We look for the pressure that gives LiI (rock salt) a density of 4.829 g/cm³, to within 0.040 g/cm³, using PET-OMAD-S in UPET 0.3.1. The only settings we can calculate are 0, 1.5, 3 and 6 GPa.

Starting point 0 GPa. Result: 4.332 g/cm³. The current value is too low. Because pressure raises the density, the search continues with 3 GPa and gets 4.818 g/cm³. This is within the tolerance, so the search stops here.